Calculations with rev-vdW-DF2 in CP2K are carried out on 14 crystals that contain selenium, one at a time, to find one with a longitudinal speed of sound of 4.162 km/s, within 0.060 km/s. Earlier calculations provide the volume per atom for every candidate, as summarised in the following table.

```
candidate	volume per atom (Å³)
Pb2TeSe (P4/mmm)	33.33
HfSe2 (Pa-3)	23.88
Hg2SeS (P-4m2)	28.72
Ge4SeS3 (R3m)	21.97
ZnSe (zinc blende)	23.53
K3BaSe2Br (P4/mmm)	41.01
Hg5Te4Se (I4/mmm)	28.28
Ga2Te2Se (R-3m)	25.82
BaSe3 (Cmcm)	33.97
GeSnTeSe (R3m)	28.90
Ge2TeSe (P4/mmm)	25.42
Zn2SeS (P-4m2)	21.69
Sn2TeSe (P4/mmm)	31.12
GeSe (R3m)	23.94
```

Previous calculations on crystals that contain selenium show a tendency for the longitudinal speed of sound to be lower when the volume per atom is larger. This tendency informs the choice of the next candidate. The first candidate is Ga2Te2Se, whose longitudinal speed of sound comes out as 3.050 km/s. This is too low, so a crystal with a smaller volume per atom is chosen next: Zn2SeS, with a volume per atom of 21.69 Å³. It gives 4.729 km/s. Fitting a straight line to the last two points gives a volume per atom of roughly 23.08 Å³ for the target. Among the candidates left, ZnSe, with 23.53 Å³, is closest. Its result is 4.278 km/s. The straight line through the two latest results reaches the target at a volume per atom near 24.00 Å³. GeSe, whose volume per atom of 23.94 Å³ is the closest among those left, gives 3.749 km/s. Since the result falls short of the target, the next candidate should have a smaller volume per atom. HfSe2, at 23.88 Å³, is selected and yields 4.157 km/s. This crystal is therefore the one sought, and the search ends after five runs.